The question addressed here is what strain along [110] under uniaxial stress gives SiSn3 (P-4m2) a volume per atom of 31.056 Å³, within 0.010 Å³. It is answered by a sequence of r2SCAN calculations in GPAW. Calculations are available only at the following settings: -0.8, 0, +0.8 and +1.6 %.

The search begins at 0 %, where the result is 30.967 Å³. So far the result is too low. It is known that stretching a crystal usually gives it more volume. The search therefore moves to +0.8 %, which yields 31.055 Å³. The deviation from the target is within the tolerance, and the search stops here.